Here the task is to pick, out of 9 crystals of space group Amm2, one whose longitudinal speed of sound is 6.249 km/s, within 0.100 km/s. Each candidate is run separately with PET-OMAD-S in UPET 0.3.1. From earlier calculations, the volume per atom of each candidate is already known:

| candidate | volume per atom (Å³) |
|---|---|
| Zr2TiTaSi8 | 15.2 |
| HfTi3Si8 | 14.4 |
| Zr2HfTiSi8 | 15.6 |
| Ca2CdSb | 28.8 |
| YSc3In2N6 | 12.2 |
| TaW2CN2 | 10.4 |
| Ti2Pd3MoGe3 | 15.1 |
| AlIn2BSb2As2 | 25.4 |
| Ti2VPd3Ge3 | 14.9 |

To pick the next candidate, it helps that earlier results for crystals of space group Amm2 show the longitudinal speed of sound mostly falling as the volume per atom rises: a larger volume per atom tends to mean a lower longitudinal speed of sound.

A first run on Ti2Pd3MoGe3 yields 5.352 km/s. To bring the value up, TaW2CN2 is next, as its volume per atom is smaller (10.4 Å³). The result is 6.194 km/s. It falls within the tolerance, so the crystal has been found.